This section reports on a search for the strain along [001] under uniaxial stress at which PdS2 (Pbca) attains a volume per atom of 17.93 Å³, with a tolerance of 0.02 Å³. All runs use PBE+D3(BJ) in the unnamed code. Calculations can be carried out only at the following settings: -3, -2, -1 and 0 %.

The initial run was made at 0 % and produced 18.20 Å³.

The value obtained so far is too high. Since stretching a crystal usually gives it more volume, the next run was made at -2 %, which gives 17.94 Å³.

The result is within the tolerance, so no further runs are required.